### Density of Si (diamond) as a function of biaxial strain in the (001) plane

The task is to find the biaxial strain in the (001) plane at which Si (diamond) has a density of 2.153 g/cm³, within 0.004 g/cm³. The runs use revPBE in SIESTA 5.4.2. Runs can be made only at 0, +1, +2 and +3 %. Settings in between cannot be run.

A first calculation at +2 % yields 2.177 g/cm³. Because stretching a crystal usually lowers its density and the current value is too high, the next setting to try is +3 %. This yields 2.151 g/cm³. The result is close enough to the target 2.153 g/cm³. No further run is needed. The runs, interpolated, place exactly 2.153 g/cm³ near +2.92 %.